### Crystals that contain aluminium and their elastic constants C12: finding a match

Let's find which of 13 crystals that contain aluminium reaches an elastic constant C12 of 71 GPa, within 4 GPa. The elastic constant C12 of each candidate comes from PET-OMat-S in UPET, one at a time.

So before starting, here is the volume per atom of each candidate, as found in earlier calculations.

| candidate | volume per atom (Å³) |
|---|---|
| Al5Rh4Ir (P4/m) | 13.546 |
| Al3CoPt4 (P3m1) | 14.660 |
| Ta4AlGeC2 (P-6m2) | 14.425 |
| YAl4BN6 (P3m1) | 11.003 |
| Ca2NbAlS6 (R3) | 23.814 |
| Sc2Al2Sn (P4/mbm) | 20.837 |
| Al6GaSb7 (I-4m2) | 30.198 |
| Mn4Al3 (I4/mmm) | 12.038 |
| AlFe2Co4Ge (P4/nmm) | 11.669 |
| Al3BiSbAs (P3m1) | 28.944 |
| AlGa2AsN4 (P-42m) | 12.462 |
| GaAlP2 (P3m1) | 20.894 |
| AlCu (CsCl type) | 13.178 |

So for crystals that contain aluminium, the earlier results suggest a rule: when the volume per atom is larger, the elastic constant C12 is mostly lower. We use that to pick candidates.

1. So we try Al3CoPt4 first, and the elastic constant C12 is 131 GPa.
2. Since that's too high, we look for a larger volume per atom. For GaAlP2 the volume per atom is 20.894 Å³, and the result is 54 GPa.
3. If we draw a straight line through the last two points, the target sits at a volume per atom near 19.518 Å³. The closest remaining candidate is Sc2Al2Sn, at 20.837 Å³, which gives 92 GPa.

Think of it as an interval on the number line, from 20.837 Å³ to 20.894 Å³. That's where the volume per atom ought to be, given the results and the rule behind the search. Every untried candidate lies outside it. The nearest point we actually reached is GaAlP2, at 54 GPa, so the search ends there.